Screening crystals of two elements for a chosen density

We now ask which of 13 crystals of two elements has a density of 2.8 g/cm³, within 0.2 g/cm³, calculating the density for one candidate at a time with rVV10 in the unnamed code.

The mean atomic mass of each candidate is known beforehand and is listed below.

\begin{tabular}{lrr}
\hline
candidate & structure & mean atomic mass (u) \\
\hline
ZnO & P4/nmm & 40.7 \\
Bi8Se9 & R-3m & 140.2 \\
TiC & P3m1 & 29.9 \\
GeS & Cmcm & 52.3 \\
ZnS & Cmcm & 48.7 \\
MgS & Cmcm & 28.2 \\
MgSe & rock salt & 51.6 \\
CoI2 & CdI2 type & 104.2 \\
SiS2 & CdI2 type & 30.7 \\
WSe2 & R3m & 113.9 \\
BP & P-6m2 & 20.9 \\
BP & zinc blende & 20.9 \\
CaO & rock salt & 28.0 \\
\hline
\end{tabular}

Since earlier results for crystals of two elements mostly pair a higher mean atomic mass with a higher density, we can use the mean atomic mass to steer the search among these candidates. We start with WSe2, whose density comes out as 8.8 g/cm³. As the last result is too high, we pick BP (P-6m2), whose mean atomic mass of 20.9 u is lower, and find 2.1 g/cm³. A linear estimate from the last two results places the target near a mean atomic mass of 30.6 u. Among those left, SiS2 comes closest with 30.7 u, and the calculation gives 2.7 g/cm³. That falls within the tolerance, so the search ends here with this crystal after three runs.